Task: find, among 12 crystals that contain arsenic, a crystal whose mean nearest-neighbour distance is 2.60 Å (tolerance 0.04 Å). Method: SevenNet-0, program: SevenNet, one candidate per run. The following table lists the mean atomic mass of the candidates, which is known beforehand.

```
candidate      structure  mean atomic mass (u)
LuPb2AsO6         P4/mmm                  76.0
Al2In3As2P3           Cm                  64.1
BiAsO4            I4_1/a                  58.0
B8AsP3N4             R3m                  19.4
Al3Ga2SbAs4          R3m                  64.2
AlIn2Sb2As            Cm                  95.8
LaMnCuIr2As12        P-1                  90.6
Al6SbAs4P             Cm                  51.2
CuAsF4              R-3m                  35.7
GaInSbAs              Pm                  95.3
Sr3As4              Fdd2                  80.4
Sr3SbAs            Pm-3m                  91.9
```

In earlier results for crystals that contain arsenic, the mean atomic mass and the mean nearest-neighbour distance mostly rise together: a higher mean atomic mass, a larger mean nearest-neighbour distance. This trend guides the search among the candidates. For BiAsO4, the first candidate, the calculated mean nearest-neighbour distance is 1.85 Å. The last result is too low, so the next candidate has a higher mean atomic mass: AlIn2Sb2As, with 95.8 u. It gives 2.63 Å. This is the crystal that was looked for. The search took two runs.